Which of 14 films that contain oxygen has an ionisation energy of 5.925 eV, within 0.100 eV? The ionisation energy is calculated with PBEsol in the unnamed plane-wave code, one candidate at a time.

The table lists the mean nearest-neighbour distance for each candidate, taken from earlier calculations.

| candidate | crystal structure | film | mean nearest-neighbour distance (Å) |
|---|---|---|---|
| NiWO4(110) | P2/c | 7.1 Å | 1.862 |
| ThGeO4(100) | I4_1/amd | 10.9 Å | 1.854 |
| HfCdO3(11-20) | R3c | 5.5 Å | 2.022 |
| Sc2O3(100) | C2/m | 11.3 Å | 2.036 |
| ScAl2InO6(010) | P2_1/c | 7.7 Å | 1.805 |
| MgTiO3(0001) | R-3 | 13.9 Å | 1.890 |
| SnSiO4(100) | I-4 | 5.3 Å | 1.704 |
| CdSnO3(11-20) | R-3 | 11.0 Å | 2.069 |
| Bi2SeO6(110) | Ccce | 8.0 Å | 1.896 |
| LaZnPO(100) | P4/nmm | 10.0 Å | 2.335 |
| SrBiIO2(100) | Cmcm | 5.9 Å | 2.434 |
| ThHfAg2P2O2(100) | – | 8 Å, Hf at the surface | 2.320 |
| ZnSiO3(11-20) | R-3 | 4.8 Å | 1.765 |
| LaAlO3(11-20) | R-3c | 8.0 Å | 1.959 |

The choice draws on earlier results for films that contain oxygen: there, a larger mean nearest-neighbour distance usually comes with a lower ionisation energy.

First calculated is ThHfAg2P2O2(100): 4.011 eV. This is too low, so the next candidate has a smaller mean nearest-neighbour distance: Bi2SeO6(110), at 1.896 Å. It gives 6.598 eV. A straight line through the last two results puts the target at a mean nearest-neighbour distance of about 2.006 Å. Of the remaining candidates, HfCdO3(11-20) comes nearest, at 2.022 Å, and gives 6.005 eV. This crystal fits the target, and no further candidates are needed.